A crystal with an effective hole mass of 2.139 mₑ (tolerance 0.070 mₑ) is sought among 16 crystals that contain nitrogen. Each candidate is calculated in turn, using PBE in CP2K.

Earlier calculations give the band gap of all candidates. They are collected in the following table.

| candidate | band gap (eV) |
|---|---|
| ScAl2N3 (P6_3mc) | 3.213 |
| RbScCdN2 (P-4m2) | 0.368 |
| ScAlGa4N6 (P3m1) | 2.187 |
| Hf3Ge3N8 (P-6) | 1.447 |
| ScAlN2 (P-4m2) | 2.163 |
| Zr3N4 (I-43d) | 1.491 |
| LaNO4 (I4_1/amd) | 3.419 |
| YSc3GaN5 (Cm) | 0.536 |
| ScAlIn4N6 (Cm) | 0.684 |
| YSc2AlN4 (P2) | 0.670 |
| HfSi4PbN8 (P1) | 0.995 |
| Sc4InN5 (I4/m) | 0.982 |
| Mg2Zn2Si4P3N5 (P1) | 1.801 |
| Os2P2NF (Pc) | 0.418 |
| ScAlGaN3 (Cmmm) | 0.399 |
| Ge4SN4O (Cm) | 2.109 |

For crystals that contain nitrogen, a larger band gap has mostly been found together with a larger effective hole mass in earlier results. The next candidate was selected on this basis.

For Sc4InN5, taken first, the effective hole mass is found to be 0.437 mₑ. To raise the value, ScAl2N3 is calculated (band gap 3.213 eV, larger): 2.091 mₑ. This result meets the target of 2.139 mₑ, so the crystal sought has been found, after two runs.